The search looks among 14 crystals that contain magnesium for one with a refractive index of 1.49 ± 0.04. Candidates are calculated one by one with PBE in VASP 6.6.1. The candidates and their band gaps, as obtained in earlier calculations, are as follows.

```
candidate	band gap (eV)
MgTiO3 (R3m)	2.269
MgBe3O4 (Cm)	5.486
Mg2TiSnO6 (P4mm)	2.476
SrMgS2 (R-3m)	2.635
Mg3PbF8 (Pm-3m)	4.177
Mg6TeSe5 (P3m1)	1.566
Mg2ZnCdO4 (Amm2)	1.502
MgPbTeSe (P3m1)	0.860
MgPb2SeS2 (Immm)	0.557
LiMgN (half-Heusler)	2.332
LiMgVO4 (Cmcm)	3.339
MgSiN2 (R-3m)	4.169
CaMg3F8 (Pm-3m)	6.091
Mg2SiSnN4 (I-4)	2.018
```

Earlier results for crystals that contain magnesium show that those with a larger band gap mostly have a lower refractive index. This guides the choice of candidates.

1. Candidate 1, MgTiO3, yields 2.22.
2. Above target, so the search moves to Mg3PbF8, with a larger band gap (4.177 eV), and obtains 1.58.
3. The result exceeds the target. Moving to a larger band gap, we take MgBe3O4 (5.486 eV), which gives 1.76.
4. For MgBe3O4, the rule of thumb fails: the result moved away from the target. The band gap alone does not settle the matter, so the search goes on. Since the value is above the target, the next candidate has a larger band gap: CaMg3F8 at 6.091 eV, giving 1.47.

With this result the crystal in question is found, after four runs.